The share of Te replaced by Se needed for a chosen mean nearest-neighbour distance in ZnCdTe2 (R3m)

For ZnCdTe2 (R3m), which share of Te replaced by Se brings the mean nearest-neighbour distance to 2.52 Å, within 0.01 Å? We calculate it with LDA, using VASP. Only 0, 25, 50, 75 and 100 % are possible settings for a run here.

The first calculation is at 0 %, and it gives 2.65 Å. The first run used an end of the available range and gave a value above the target. Only settings on one side remain, so 25 % is run next. It gives 2.61 Å. A straight line through the last two runs reaches the target at about 81 %. The nearest available setting is 75 %, and it gives 2.51 Å. The result matches 2.52 Å within the tolerance, which ends the search after three runs.